We look for a crystal with a work function of 4.37 eV, allowing 0.06 eV, among 13 films with (0001) faces. One candidate at a time is calculated with PBE in Quantum ESPRESSO. The following table collects the mean nearest-neighbour distance of the candidates from earlier calculations.

| candidate | crystal structure | film | mean nearest-neighbour distance (Å) |
|---|---|---|---|
| Ag2Au(0001) | CdI2 type | 21.7 Å | 2.920 |
| CoCu2(0001) | – | 13 Å, Cu at the surface | 2.520 |
| ZnPd3(0001) | P6_3/mmc | 6.8 Å | 2.732 |
| Li(0001) | hcp | 7.6 Å | 2.984 |
| Pd(0001) | P6_3/mmc | 6.8 Å | 2.788 |
| Ti3Sn(0001) | – | 7 Å, Sn at the surface | 2.870 |
| WPb2(0001) | P6_222 | 10.1 Å | 2.892 |
| Tl(0001) | hcp | 5.6 Å | 3.576 |
| Mg2MnAu(0001) | – | 8 Å, Mn at the surface | 2.713 |
| Cu3Sn(0001) | P6_3/mmc | 6.5 Å | 2.655 |
| Li5Sn2(0001) | R-3m | 13.2 Å | 2.807 |
| KLi2Bi(0001) | – | 8 Å, K at the surface | 2.986 |
| NbGe2(0001) | P6_222 | 9.1 Å | 2.641 |

Earlier data on films with (0001) faces show a tendency that helps here. Those with a larger mean nearest-neighbour distance mostly have a smaller work function, and the next candidate is chosen accordingly.

For Li5Sn2(0001), the first candidate, the calculated work function is 3.43 eV.

The value is too low. A smaller mean nearest-neighbour distance should help, so NbGe2(0001) (2.641 Å) is next. Its result is 4.22 eV.

That is too low, so the next candidate has a smaller mean nearest-neighbour distance: CoCu2(0001), with 2.520 Å. It gives 4.90 eV.

The search stops here without a result. Applied to the results so far, the rule used in this search narrows the mean nearest-neighbour distance of the wanted crystal to the interval from 2.520 Å to 2.641 Å. No untried candidate lies in that interval. The closest computed value is 4.22 eV, which is that of NbGe2(0001).